## Matching a target product of resistivity and mean free path within a set of crystals that contain platinum

We search 14 crystals that contain platinum for one with a product of resistivity and mean free path of 6.1 ×10⁻¹⁶ Ω m² to within 0.4 ×10⁻¹⁶ Ω m², running PBE calculations in VASP one candidate at a time. For each candidate, the volume per atom is known from earlier calculations and appears below.

```
candidate   structure  volume per atom (Å³)
CoPtTe2          R-3m                22.559
Ni3Pt      Cu3Au type                12.205
FeNiPt2        P4/mmm                13.751
PtPb        NiAs type                23.030
Ga3Pt2          P-3m1                17.018
CuPt3      Cu3Au type                14.764
Ni2PdPt        I4/mmm                13.298
Fe2PdPt          P4mm                13.890
FeCo2Pt       Heusler                12.654
AlNiAgPt         P4mm                14.455
Ni2Pt          I4/mmm                12.627
PtIrW2           Pmm2                15.329
FePt3      Cu3Au type                14.918
ZrPtRuSi2       I-4m2                15.792
```

Among crystals that contain platinum, a larger volume per atom has mostly gone with a larger product of resistivity and mean free path in earlier results, which helps us decide what to try.

The search begins with FePt3, which gives 8.1 ×10⁻¹⁶ Ω m².

Since the result is above the target, we pick a crystal with a smaller volume per atom, namely Ni2PdPt (13.298 Å³). It gives 6.0 ×10⁻¹⁶ Ω m².

With this result within the tolerance, we have found our crystal after two runs in total.